Calculations with PBEsol, done in VASP 6.6.1, are used to find the thickness of a film with (11-20) faces at which the band gap of GeTe (R3m) comes to 0.52 eV, within a tolerance of 0.01 eV. For reference, the available settings are 4.2, 8.3, 12.5 and 16.6 Å, and no others.

The search starts at 16.6 Å, with a result of 0.55 eV. A value above the target at the outermost setting leaves settings on one side only. The next, 8.3 Å, yields 0.51 eV. That is close enough to the target of 0.52 eV, and the search stops here.